# Finding the pressure at which MgZnO2 (R3m) attains a chosen volume per atom

The aim here is to find at which pressure the volume per atom of MgZnO2 (R3m) comes to 11.70 Å³, within 0.03 Å³. I answer this with PBEsol calculations in VASP 6.6.1. Calculations can be carried out only at the following settings: 0, 2, 4 and 8 GPa.

My first run used 8 GPa and gave a value of 11.24 Å³. The value obtained so far was too low. Since pressure lowers the volume per atom, I chose 2 GPa as the next setting, which gave 11.69 Å³. This is close enough to 11.70 Å³ to fall within the tolerance, so no further runs were needed.